In this exercise we look for the share of Al replaced by In at which Al4Sb3As (Amm2) has a lattice parameter b of 8.5242 Å, within 0.0300 Å. The calculations are done with PBEsol in the unnamed plane-wave code. Runs are available only at 0, 25, 50, 75 and 100 %, and no intermediate settings may be used.

Starting at 25 %, we find 8.6816 Å. Because the value is too high and one point fixes no direction, we take a second point at 75 %, where we find 8.9610 Å. We went the wrong way, so we now calculate at 0 %, on the opposite side, and get 8.5433 Å. The result lies within the tolerance, and the search for 8.5242 Å is complete after three runs.